Which of these 15 crystals that contain selenium has a band gap of 2.536 eV, to within 0.090 eV? We work through them one at a time with PBE0@PBE in GPAW. Keep in mind that the geometries were taken from a PBE relaxation done beforehand. Below is the mean atomic mass of each candidate, known before the search starts.

```json
[
  {"candidate": "In2Se3", "structure": "Cc", "mean atomic mass (u)": 93.3},
  {"candidate": "Mg3Zn2CdSe3S3", "structure": "Cm", "mean atomic mass (u)": 54.1},
  {"candidate": "MgCd2SnSe4", "structure": "Pmm2", "mean atomic mass (u)": 85.5},
  {"candidate": "Tl3AsSe2S", "structure": "Cm", "mean atomic mass (u)": 125.4},
  {"candidate": "YTlSeO", "structure": "Pmm2", "mean atomic mass (u)": 97.1},
  {"candidate": "Cd2TeSe", "structure": "P3m1", "mean atomic mass (u)": 107.8},
  {"candidate": "CdPbSeS", "structure": "R3m", "mean atomic mass (u)": 107.7},
  {"candidate": "ZrHfSe4", "structure": "P-4m2", "mean atomic mass (u)": 97.6},
  {"candidate": "Cd2PbSe2S", "structure": "Imm2", "mean atomic mass (u)": 103.7},
  {"candidate": "NaYSe2", "structure": "R-3m", "mean atomic mass (u)": 67.5},
  {"candidate": "Cd2SeSO8", "structure": "Pm", "mean atomic mass (u)": 38.7},
  {"candidate": "Mg2Se3C2O3", "structure": "C2", "mean atomic mass (u)": 35.8},
  {"candidate": "BeCd2Se2S", "structure": "Imm2", "mean atomic mass (u)": 70.6},
  {"candidate": "Cs4TeSe5", "structure": "Cm", "mean atomic mass (u)": 105.4},
  {"candidate": "MgCdSeS", "structure": "Pmm2", "mean atomic mass (u)": 61.9}
]
```

For crystals that contain selenium, earlier results show a band gap that is mostly smaller where the mean atomic mass is higher. We let this guide which candidate to try.

We start with MgCd2SnSe4, which gives 2.115 eV.

Too low. The next candidate is BeCd2Se2S, with a lower mean atomic mass of 70.6 u, and it gives 2.594 eV.

This is within the tolerance, so the search ends with this crystal after two runs.